Among 14 crystals of the Cu3Au type, we look for one with a longitudinal speed of sound of 6.457 km/s, to within 0.100 km/s. Each candidate is calculated in turn with SevenNet-l3i5, using SevenNet. The table below lists the known mean atomic mass of each candidate.

```
candidate,mean atomic mass (u)
GaNi3,61
MnCu3,61
MnAu3,161
ZrCo3,67
MnAg3,95
NiIr3,159
MnPt3,160
CoNi3,59
Ni3Pt,93
ScPd3,91
CoPd3,95
Ni3Si,51
TaCo3,89
Mn3Pd,68
```

For crystals of the Cu3Au type, earlier results suggest that where the mean atomic mass is higher, the longitudinal speed of sound is mostly lower. That points us toward the next candidate.

Our first choice is MnPt3. The result is 4.343 km/s. The value falls short, so we go to Mn3Pd, whose mean atomic mass of 68 u is lower. We obtain 6.411 km/s. This crystal satisfies the requirement, and we can stop after two runs.